For LiAuSn2 (P-3m1), the surface energy depends on the thickness of a film with (10-10) faces. The search seeks a surface energy of 0.87 J/m², within 0.01 J/m². The calculations use GPAW with local orbitals with LDA. Calculations are available only at 3.7, 7.4, 11.2 and 14.9 Å.

A first calculation at 11.2 Å yields 0.84 J/m².
The value is below the target. The direction is not yet known, so a second run follows at 3.7 Å. The result is 0.78 J/m².
The last step went the wrong way. The next run is at 14.9 Å, on the other side. It gives 0.88 J/m².
This is close enough to the target. The search took three runs in all.